Tuning the mean nearest-neighbour distance of NiCu3 (R-3m) by thickness of a film with (11-20) faces

For NiCu3 (R-3m), the thickness of a film with (11-20) faces that gives a mean nearest-neighbour distance of 2.384 Å, within 0.001 Å, is sought with LDA calculations in the unnamed code. Available settings for runs: 3.7, 4.9, 6.2 and 7.4 Å, and none in between.

Starting at 3.7 Å gives 2.360 Å. The first run used the extreme setting and gave a value that is too low, so only settings on one side remain. The next is 6.2 Å, which gives 2.381 Å. Going further in the same direction, to 7.4 Å, gives 2.384 Å. That meets the target of 2.384 Å within tolerance. The search stops here, after three runs.